### Screening crystals that contain nitrogen for a target band gap

One candidate at a time, the band gap of 13 crystals that contain nitrogen is calculated with PBEsol in VASP 6.6.1 until one comes to 1.12 eV within 0.07 eV. The crystal structures had been relaxed beforehand with PBE.

The candidates are listed below with their mean atomic mass, which is already known.

```
candidate,structure,mean atomic mass (u)
Zr2N2O,P2_1/m,45
Sc2AlGaInN5,Cm,37
YSc4InN6,C2,39
ZrTi3N4,Cmmm,36
Al2InBN4,P3m1,29
Sr2N,R-3m,63
Ti2Nb3VN6,Cm,42
Al4N3F3,C2,21
Fe2Ni2N,P4/mmm,49
YSc2Al2GaN6,C2,32
Al3CoN,R3m,31
NbN,rock salt,53
YSc2AlN4,R3m,33
```

Among crystals that contain nitrogen, a higher mean atomic mass has mostly gone with a smaller band gap in earlier results. The choice follows this.

First comes Fe2Ni2N. Its band gap is 0.00 eV.

The result falls short, so a lower mean atomic mass is tried: YSc2AlN4, at 33 u, gives 0.15 eV.

Below target. Next is Al4N3F3, whose mean atomic mass is lower, at 21 u. It returns 2.77 eV.

A straight line through the last two results puts the target at a mean atomic mass of about 29 u. Of those left, Al2InBN4 comes nearest (29 u) and gives 1.07 eV.

This crystal is the one sought, and the search ends.